At which biaxial strain in the (001) plane does the minimum direct gap of Ge2CO6 (C2) reach 3.928 eV, within 0.007 eV? We answer this with PBE calculations in CP2K 2026.2. All crystal structures had been relaxed with PBEsol prior to these calculations. The accessible settings are restricted to -1.6, -0.8, 0, +0.8 and +1.6 %.

At 0 %, the result is 3.873 eV. Too low, but the trend is not yet known. A second run at +1.6 % yields 3.776 eV.

The last two results, joined by a straight line, meet the target near -0.91 %. At -0.8 %, the closest available setting, the value is 3.915 eV. The direction is right, the step too small. At -1.6 %, further on, the result is 3.948 eV. No setting meets the target of 3.928 eV. It lies between the results for the neighbours -1.6 % and -0.8 %, both outside tolerance. -0.8 % comes closest, at 3.915 eV, and a straight line between the two gives about -1.12 %.